The aim here is to find the biaxial strain in the (0001) plane that gives Ga3InP4 (R3m) a density of 4.41 g/cm³ within 0.02 g/cm³. All calculations were done with PBEsol in VASP 6.6.1. Only -3, -1.5, 0, +1.5 and +3 % can be used as settings.

A first run at -1.5 % results in 4.45 g/cm³. At this point the result was too high. It is known that stretching a crystal usually lowers its density, so the next run used +1.5 % and gave 4.25 g/cm³.

With the target between the values at -1.5 % and +1.5 %, I chose 0 %, which lies between these settings, and obtained 4.35 g/cm³. No available setting meets the tolerance. The target of 4.41 g/cm³ lies between the results for -1.5 % and 0 %, which are neighbouring settings, but neither is close enough. The closer of the two is -1.5 %, with 4.45 g/cm³. A straight line between the two results reaches the target at about -0.9 %.